## Finding the biaxial strain in the (0001) plane that gives Li2TaNbO6 (R-3) a chosen minimum direct gap

Here we look for the biaxial strain in the (0001) plane at which the minimum direct gap of Li2TaNbO6 (R-3) equals 3.047 eV, within 0.009 eV, based on PBEsol calculations in Quantum ESPRESSO. Runs are available only at the following settings: -2, -1, 0, +1 and +2 %.

Starting at 0 %, the calculation gives 3.003 eV. The result falls short of the target. A second run at +2 % is needed to see which way to go, and it gives 2.911 eV. The last two runs, joined by a straight line, give an estimate of about -1.0 %. The next run therefore goes to -1 %, the nearest available setting, giving 3.050 eV. That falls within the tolerance, which completes the search in three runs.

The table below lists all of these runs in the order in which they were made.

```
strain (%),minimum direct gap (eV)
0,3.003
2,2.911
-1,3.050
```